At which pressure does the entropy at 298 K of TaC (rock salt) reach 22.8 J/(K·mol of atoms), within 0.1 J/(K·mol of atoms)? Calculations with PET-OMAD-S in UPET answer this. Only the settings 0, 2.5, 5 and 7.5 GPa are available for runs.

The search begins at 2.5 GPa, with a result of 23.4 J/(K·mol of atoms). This is too high. One run does not show which way to go. So a second run is made at 5 GPa. It gives 23.1 J/(K·mol of atoms).

The last two runs define a straight line. It meets the target near 7.5 GPa. The nearest setting we can use is 7.5 GPa, which gives 22.8 J/(K·mol of atoms). The value falls within the tolerance. The search took three runs in all.